We look among 11 crystals of space group P3m1 for one with a longitudinal speed of sound of 5.327 km/s, to within 0.200 km/s. Each candidate is calculated separately with LDA in CP2K 2026.2.

We already have the mean atomic mass for all candidates, as listed here.

```
candidate   mean atomic mass (u)
Si3C                        24.1
ZnCdTe2                    108.2
AlIn2Sb2As                  95.8
AlGa2As2P                   57.9
Al2SbAs                     62.7
Si3Sn                       50.7
AlGa2As3                    65.2
Al4Sb3As                    68.5
Si5C                        25.4
GaIn2SbP2                   80.5
Zn3HgSe2S2                  77.3
```

Earlier results for crystals of space group P3m1 show that those with a higher mean atomic mass mostly have a lower longitudinal speed of sound. We use this to guide the choice of the next candidate.

First up is Si3C, with a calculated longitudinal speed of sound of 8.409 km/s.

To bring the value down toward the target, we try a higher mean atomic mass. Al4Sb3As, at 68.5 u, gives 4.941 km/s.

The last two results, joined by a straight line, indicate a mean atomic mass of about 63.6 u. The next candidate is therefore Al2SbAs, whose mean atomic mass of 62.7 u is closest, and the calculation gives 5.181 km/s.

That meets the requirement, and this crystal is the one the search was after. The search took three runs.